This brief records a search for the pressure that brings the basal-plane Drude plasma energy of HfB2 (P6/mmm) to 4.817 eV, to within 0.006 eV, using PBE as implemented in VASP. Only the settings 0, 2.5, 5, 7.5 and 10 GPa are accessible to the calculations.

Starting at 0 GPa, the value obtained is 4.783 eV. An extreme setting was used for the first run, and the resulting value fell short of the target. The remaining settings all lie on one side of it. Of these, 2.5 GPa came next and gave 4.819 eV. This meets the target within the tolerance. The search concludes after two runs.